Search among crystals of space group I4mm for a specified elastic constant C11

This section searches 12 crystals of space group I4mm for one with an elastic constant C11 of 109.89 GPa within 10.00 GPa. Each candidate's elastic constant C11 is calculated in turn with MACE-MPA-0, using MACE 0.3.16. The volume per atom of each candidate is known from earlier calculations and is listed below.

| candidate | volume per atom (Å³) |
|---|---|
| HfTiCrN3 | 10.2 |
| Ti3W4 | 16.3 |
| HfNbVN3 | 10.7 |
| CaRu2AsP | 17.3 |
| Sr3VMoO7 | 13.7 |
| ZrVMoN3 | 10.8 |
| InCu2AgAu2 | 18.0 |
| SrCaVO4 | 13.1 |
| HfMoGe | 17.5 |
| ZrTiMoN3 | 10.9 |
| HfTiNbN3 | 10.9 |
| ZrHf3CN3 | 11.9 |

For crystals of space group I4mm, previous results indicate that the elastic constant C11 is mostly lower where the volume per atom is larger, and the search makes use of this. Starting with SrCaVO4 gives an elastic constant C11 of 177.05 GPa. This is too high, so a crystal with a larger volume per atom comes next: Ti3W4, whose volume per atom is 16.3 Å³. It gives 259.73 GPa. Contrary to expectation, Ti3W4 takes the value further from the target, which shows that the volume per atom does not determine everything. The search goes on. Since the result is above the target, HfMoGe is chosen next for its larger volume per atom of 17.5 Å³. Its result is 262.93 GPa. The rule of thumb fails for HfMoGe, whose result lies further from the target, so the volume per atom cannot be all that matters. The search continues from here. Since the result is above the target, InCu2AgAu2 is chosen next for its larger volume per atom of 18.0 Å³. Its result is 106.27 GPa. With this the search is complete after four runs: this is the crystal required.